The thickness of a film with (110) faces is to be found at which TiRu (CsCl type) has a density of states near the Fermi level of 0.663 states/eV per atom, within 0.004 states/eV per atom. Calculations are done with r2SCAN in VASP. The geometries used here come from an earlier relaxation with PBE. Calculations are possible at 6.5, 8.7, 10.9 and 13.1 Å and at no other setting.

The first run is made at 13.1 Å. Result: 0.575 states/eV per atom. The result from the first run, made at one end of the settings, is too low. The search is thus confined to one side, and 8.7 Å follows. The value obtained is 0.636 states/eV per atom.

The direction was right, the step too short. The next run, at 6.5 Å, gives 0.662 states/eV per atom. This is close enough to the target. The search was completed in three runs.

The table below lists the runs described above, in the sequence in which they were performed.

```
thickness (Å)  DOS within 0.2 eV of the Fermi level (states/eV per atom)
13.1                                                               0.575
8.7                                                                0.636
6.5                                                                0.662
```